Solving for strain along [0001] under uniaxial stress at a prescribed density of Ti2SnC (P6_3/mmc)

We seek the strain along [0001] under uniaxial stress that brings the density of Ti2SnC (P6_3/mmc) to 6.311 g/cm³, within 0.007 g/cm³, using PET-OMat-S calculations in UPET. Runs can be made only at -2, -1, 0, +1 and +2 %.

At +2 %, the first run gives 6.166 g/cm³.
Result so far: too low. Known relation: stretching a crystal usually lowers its density. Next setting accordingly: +1 %. Value: 6.202 g/cm³.
The linear estimate is about -2.0 %, and the nearest setting available is -2 %. It gives 6.313 g/cm³.
This is close enough to the target, and the search ends here after three runs.

The following table gives every run above, in chronological order.

\begin{tabular}{lr}
\hline
strain (\%) & density (g/cm³) \\
\hline
2 & 6.166 \\
1 & 6.202 \\
-2 & 6.313 \\
\hline
\end{tabular}